A survey of point defects in crystals that contain molybdenum in search of a wanted change in volume per atom

We want to find, among 11 point defects in crystals that contain molybdenum, one whose change in volume per atom is −2.656 % to within 0.100 %. Each candidate is calculated in turn with rev-vdW-DF2 in Quantum ESPRESSO.

Earlier calculations provide the distance to the site's neighbours of each candidate, and we list these values here.

| candidate | crystal structure | defect | mean distance to neighbours (Å) |
|---|---|---|---|
| ZrMoTe4 | P-6m2 | 2.78% Br | 2.66 |
| WMo3Te6Se2 | P-6m2 | P-doped, cell of 36 atoms | 2.43 |
| CrMoSe2S2 | P3m1 | 12.5% P | 2.41 |
| WMoTeSe3 | P3m1 | Cr-doped, cell of 24 atoms | 2.48 |
| W3MoTe4Se4 | Pm | 25% Br | 2.62 |
| MoS2 | P6_3/mmc | 6.25% Cl | 2.52 |
| MoTeSe | P-6m2 | 12.5% As, +1% biaxial strain in the (0001) plane | 2.54 |
| Mo4Te5S3 | P3m1 | Se-doped, cell of 36 atoms | 2.55 |
| WMoTe2S2 | P3m1 | Bi-doped, cell of 24 atoms | 2.89 |
| TiMoTe2Se2 | P3m1 | Bi-doped, cell of 24 atoms | 2.92 |
| TiMoTe4 | P-6m2 | Bi-doped, cell of 24 atoms | 2.87 |

Earlier results help here. Among point defects in crystals that contain molybdenum, those whose distance to the site's neighbours is larger mostly have a change in volume per atom that is larger, and this guides the choice.

1. For P-doped WMo3Te6Se2, the first candidate, the result is −1.061 %.
2. Since the result is too high, we move to CrMoSe2S2 with 12.5% P, whose distance to the site's neighbours of 2.41 Å is smaller. Its result is −2.611 %.

The result agrees with −2.656 % within the tolerance, so this is the crystal that was sought.